To find the biaxial strain in the (001) plane at which SiSn (Pmma) has a maximum zone-centre phonon frequency without LO shift of 374.23 cm⁻¹ (within 1.00 cm⁻¹), I ran PBE calculations in the unnamed code. Calculations can only be done at -1.5, -0.75, 0, +0.75 and +1.5 %.

I started at 0 %, which gives 385.34 cm⁻¹. The result lies above the target, so a second point is needed to find the direction. At -1.5 % the value is 399.57 cm⁻¹. A linear estimate from the last two points puts the target near +1.17 %. The closest setting that can be run is +1.5 %, and it gives 373.88 cm⁻¹. The value is acceptably close to 374.23 cm⁻¹, so no further runs are needed.